# Looking through point defects in crystals that contain oxygen for the right substitution energy

I went looking among 16 point defects in crystals that contain oxygen for one with a substitution energy of 5.3 eV (tolerance 0.5 eV), running the unnamed code with r2SCAN+D3(BJ)-ATM on one candidate after another. For each candidate, the distance to the site's neighbours is known from calculations done before:

```
candidate,crystal structure,defect,mean distance to neighbours (Å)
La2O3,P-3m1,"Br-doped, cell of 45 atoms",2.83
MgSb2O6,P4_2/mnm,"Cl-doped, cell of 36 atoms",2.37
In2Ge2O7,C2/m,"B-doped, cell of 33 atoms",1.48
CaAl2O4,P2_1/m,"Na-doped, cell of 28 atoms",2.47
ScSbO4,I-4,"Cd-doped, cell of 48 atoms",2.11
MgO,rock salt,"Hf-doped, cell of 54 atoms",2.21
Sc2Ge2O7,C2/m,"Si-doped, cell of 33 atoms",1.63
ZnGeO3,R3c,"Cd-doped, cell of 40 atoms",2.11
SrSiO3,cubic perovskite,"Sn-doped, cell of 40 atoms",1.99
LiTaO3,R3c,"Au-doped, cell of 70 atoms",1.99
La2MgGeO6,R-3,"Si-doped, cell of 40 atoms",1.81
In2Si2O7,Fd-3m,"Ge-doped, cell of 44 atoms",1.88
YTaO4,P2/c,"Ca-doped, cell of 24 atoms",2.42
InGaZnO4,R3m,"Re-doped, cell of 28 atoms",2.05
CdSnO3,Pnma,"Ga-doped, cell of 40 atoms",2.01
Ba2In2O5,Ima2,"Ga-doped, cell of 36 atoms",2.13
```

The choice was guided by earlier results on point defects in crystals that contain oxygen: those with a larger distance to the site's neighbours mostly also have a higher substitution energy. I started with Cd-doped ZnGeO3, whose substitution energy came out at 1.1 eV. Too low. Next I took Na-doped CaAl2O4, whose distance to the site's neighbours is larger (2.47 Å), and got 5.2 eV. So this one fits, and I did not need to look further.